## The electron affinity of sheets that contain germanium and the search for a given value

Among 10 sheets that contain germanium, I looked for one with an electron affinity of 4.599 eV, within 0.060 eV, calculating the electron affinity with rVV10 in VASP for one candidate at a time.

Earlier calculations provide the band gap for all of the candidates, which I list here.

\begin{tabular}{lrr}
\hline
candidate & form & band gap (eV) \\
\hline
Ge2BrN & 2 layers & 1.0 \\
GeSnF4 & 2 layers & 3.8 \\
Al2Ge2Se5 & single layer & 0.2 \\
InGeTe3 & 2 layers & 0.5 \\
GeSnSb4Se8 & 2 layers & 0.2 \\
GeS & 3 layers & 1.5 \\
GeBiTe3 & 3 layers & 0.3 \\
Sc2Ge2Se5 & 2 layers & 0.9 \\
GeSbTe3 & 2 layers & 0.3 \\
HfTiGe2Te8 & single layer & 0.5 \\
\hline
\end{tabular}

Among sheets that contain germanium, a larger band gap has mostly gone together with a smaller electron affinity in earlier results, and this guided the search.

The first calculation, for GeSnSb4Se8, gave 5.085 eV.

Since this exceeds the target, I turned to a crystal with a larger band gap, namely Sc2Ge2Se5 (0.9 eV), and obtained 5.046 eV.

As the value was too high, I moved to GeS, whose band gap of 1.5 eV is larger. It gave 3.623 eV.

Joining the last two results by a straight line suggests a band gap of about 1.1 eV. I took Ge2BrN (1.0 eV), the nearest of those left, and obtained 4.607 eV.

This is the crystal I was looking for, so the search ends here.